The question for NbRu (P4/mmm) is at which pressure its lattice parameter a reaches 2.9920 Å, within 0.0040 Å. We answer it with PET-OMat-S calculations in UPET 0.3.1. Only the settings 0, 5, 10, 15 and 20 GPa are available for runs.

At 0 GPa, the starting point, the result is 3.0648 Å. Our current value was too high. Physics helps here: pressure usually shortens the lattice parameters. That fixes the side of the next setting, 10 GPa, and the run there gave 3.0242 Å. The last two runs define a straight line that crosses the target at about 17.9 GPa. At 20 GPa, the closest setting we can use, the result is 2.9915 Å. That result falls inside the tolerance, and the search ends after three runs.